Which pressure gives Ti2Mo2CN (I-4m2) a mean nearest-neighbour distance of 2.025 Å? A deviation of up to 0.001 Å is accepted. The mean nearest-neighbour distance is calculated with PBE in SIESTA. Only 0, 3, 6 and 12 GPa are open to calculation.

The first run, at 0 GPa, gives 2.035 Å. The result is too high, and pressure usually brings the atoms closer together. So 6 GPa is the next setting. It yields 2.026 Å. The target is 2.025 Å, and this result lies within the tolerance. We stop here.